The search is for a crystal among 12 crystals that contain aluminium whose effective hole mass is 1.47 mₑ, within 0.05 mₑ. Candidates are calculated one at a time with PBE in VASP. Previous calculations provide the band gap for all candidates.

| candidate | band gap (eV) |
|---|---|
| AlGaIn6S8 (Amm2) | 1.0 |
| AlGa2SbP2 (Imm2) | 0.7 |
| CsHf2AlS5O (Amm2) | 1.1 |
| La2LuAlO6 (R-3) | 4.4 |
| AlIn3As2P2 (Pmm2) | 0.4 |
| Sc2Al3BiO9 (Cmmm) | 1.9 |
| Y3Al3In2N8 (Pm) | 0.9 |
| LuAlS3 (C2/m) | 1.8 |
| ScAl2InN4 (Pmm2) | 1.2 |
| Li2Al2Si3GeO12 (P1) | 4.5 |
| Al5GaP6 (Cm) | 1.8 |
| Al4GaBN6 (P3m1) | 3.4 |

Previous results for crystals that contain aluminium show band gap and effective hole mass rising mostly together, those with a larger band gap having a larger effective hole mass. This guides the selection.

The calculation for the first candidate, AlGaIn6S8, yields 0.65 mₑ.

The result is too low. The next candidate therefore has a larger band gap: Al4GaBN6, at 3.4 eV, which gives 0.73 mₑ.

To raise the value, a crystal with a larger band gap is needed. Li2Al2Si3GeO12, with 4.5 eV, gives 2.16 mₑ.

A straight line through the last two results puts the target at a band gap of about 4.0 eV. Among the crystals left, La2LuAlO6 comes nearest, with 4.4 eV, and it gives 1.50 mₑ.

The result agrees with 1.47 mₑ within the tolerance, which identifies this crystal as the one sought.